Target: a substitution energy of 4.233 eV within 0.400 eV, among 9 palladium-doped crystals that contain oxygen. Each candidate was calculated individually with PBEsol using the unnamed code. The table below lists the distance to the site's neighbours of each candidate as known from earlier calculations.

| candidate | crystal structure | defect | mean distance to neighbours (Å) |
|---|---|---|---|
| Co2CuBiO4 | C2/m | Pd-doped, cell of 32 atoms | 2.196 |
| ZrO2 | P4_2/nmc | Pd-doped, cell of 48 atoms | 2.006 |
| TiO2 | I4_1/amd | Pd-doped, cell of 30 atoms | 1.975 |
| Cu2O | Pn-3m | Pd-doped, cell of 24 atoms | 2.020 |
| SrTiO3 | I4/mcm | Pd-doped, cell of 40 atoms | 1.975 |
| ZnO | wurtzite | Pd-doped, cell of 36 atoms | 2.135 |
| Ag2O3 | Fdd2 | Pd-doped, cell of 30 atoms | 1.975 |
| LiNbO3 | R3c | Pd-doped, cell of 70 atoms | 2.289 |
| Ta2O5 | Cmmm | Pd-doped, cell of 28 atoms | 1.961 |

Earlier results for palladium-doped crystals that contain oxygen show that those with a larger distance to the site's neighbours mostly have a lower substitution energy. This trend guided the choice of candidates.

Starting with Pd-doped TiO2, the substitution energy comes out as 9.070 eV. This is above the target, so a crystal with a larger distance to the site's neighbours was chosen next: Pd-doped ZnO, whose distance to the site's neighbours is 2.135 Å. It gives 4.459 eV. The result matches the target of 4.233 eV within the tolerance, so this is the crystal sought.